Calculations with LAK in VASP 6.6.1 are used to search 11 crystals that contain cadmium for a minimum direct gap of 0.93 eV, within 0.05 eV. One candidate is calculated at a time. The calculations were performed on structures that had been relaxed beforehand with r2SCAN.

Each candidate is listed below together with its known mean atomic mass.

| candidate | mean atomic mass (u) |
|---|---|
| BaCd2P2 (P-3m1) | 84.8 |
| CdS (wurtzite) | 72.2 |
| AlGaCdTe4 (I-4) | 102.8 |
| KCdI3 (cubic perovskite) | 106.4 |
| CdPb2S3 (Immm) | 103.8 |
| MgCd2Te2Se (Cm) | 97.2 |
| CdSnO3 (C2/m) | 55.8 |
| Sc2CdO4 (spinel) | 38.0 |
| Cd4PbS5 (C2/m) | 81.7 |
| CdSiP2 (I-42d) | 50.6 |
| MgCdO2 (R-3m) | 42.2 |

Earlier results for crystals that contain cadmium show that those with a higher mean atomic mass mostly have a smaller minimum direct gap. This guides the choice of the next candidate.

The search begins with CdSiP2. Its minimum direct gap is calculated as 1.94 eV. Since the result exceeds the target, the next candidate should have a higher mean atomic mass. This is BaCd2P2 (84.8 u), which gives 1.68 eV. With the result too high, a candidate with a higher mean atomic mass is selected, namely KCdI3 at 106.4 u. It yields 0.92 eV. This crystal meets the target of 0.93 eV within the tolerance and is the one sought.